Here the minimum direct gap of HgSiO3 (C2/m) should come out at 1.729 eV, within 0.006 eV. The unknown is the pressure. We search for it with mBJ runs in VASP. The geometries come from an earlier relaxation with PBE. Bear in mind that the runs are limited to 0, 2, 4 and 6 GPa.

Run one, at 6 GPa, returns 1.766 eV. Starting at an extreme setting gave a value that was too high. Only one direction is now open. The next run uses 2 GPa and returns 1.697 eV. On a straight line through the last two results, the target lies at about 3.9 GPa. At 4 GPa, the nearest available setting, we get 1.732 eV. This is within the tolerance, so the search ends.